## Determination of the share of Sr replaced by Pb at which Sr3MgNb2O9 (P-3m1) attains a specified lattice parameter c

Calculations with PBE, carried out in VASP, were used to determine the share of Sr replaced by Pb at which the lattice parameter c of Sr3MgNb2O9 (P-3m1) equals 7.057 Å within 0.002 Å. Calculations are available only at the following settings: 0, 33.3, 66.7 and 100 %.

A first calculation at 33.3 % gives 7.007 Å.

The result lies below the target. To establish the direction, a second calculation is performed at 66.7 %, which yields 7.058 Å. As the result falls within the tolerance, the search is complete.